**Finding the biaxial strain in the (0001) plane that gives NbVCN (P3m1) a set density of states near the Fermi level**

Task: find the biaxial strain in the (0001) plane at which the density of states near the Fermi level of NbVCN (P3m1) reaches 0.61 states/eV per atom within 0.01 states/eV per atom, using PBEsol calculations in SIESTA. The calculations can be run at -3, -1.5, 0, +1.5 and +3 % and at no other setting.

A first run at 0 % yields 0.51 states/eV per atom.

Too low, but which way to go is not yet known. At +3 %: 0.61 states/eV per atom.

The result is close enough to 0.61 states/eV per atom, so the search is complete after two runs.